Here is how I searched 13 crystals that contain aluminium for a band gap of 1.744 eV, within 0.200 eV. The runs used LDA in PySCF 2.15.1, one candidate at a time. The structures were relaxed first, with PBE. These calculations used them as they were.

The table lists the mean atomic mass of each candidate. These values were known beforehand.

<table>
<tr><th>candidate</th><th>structure</th><th>mean atomic mass (u)</th></tr>
<tr><td>Al4As3P</td><td>P-43m</td><td>45</td></tr>
<tr><td>Al4Sb3As</td><td>P-43m</td><td>69</td></tr>
<tr><td>ScAlInN3</td><td>P3m1</td><td>38</td></tr>
<tr><td>AlGaAsN</td><td>Pmc2_1</td><td>46</td></tr>
<tr><td>Sc2Al3InN6</td><td>P3m1</td><td>31</td></tr>
<tr><td>Al5Sb2As3</td><td>C2</td><td>60</td></tr>
<tr><td>AlGaBi2</td><td>P3m1</td><td>129</td></tr>
<tr><td>LaYAl2O6</td><td>R32</td><td>38</td></tr>
<tr><td>AlInSbP</td><td>Pmm2</td><td>74</td></tr>
<tr><td>Nb6AlIn</td><td>Pm-3</td><td>87</td></tr>
<tr><td>AlGaPN</td><td>Pmc2_1</td><td>35</td></tr>
<tr><td>K2AlAgCl6</td><td>Fm-3m</td><td>43</td></tr>
<tr><td>YAlO3</td><td>R-3c</td><td>33</td></tr>
</table>

For crystals that contain aluminium, earlier results show a clear trend. A higher mean atomic mass usually means a smaller band gap. So I picked candidates with that in mind.

First up was Al4As3P. The result was 1.410 eV.

The value was too low, so the next candidate needed a lower mean atomic mass. LaYAl2O6 has 38 u. Its result was 4.568 eV.

A straight line through the last two results puts the target at a mean atomic mass of about 44 u. Of those left, K2AlAgCl6 comes nearest, at 43 u. It gave 1.668 eV.

This one fits, so I stopped here.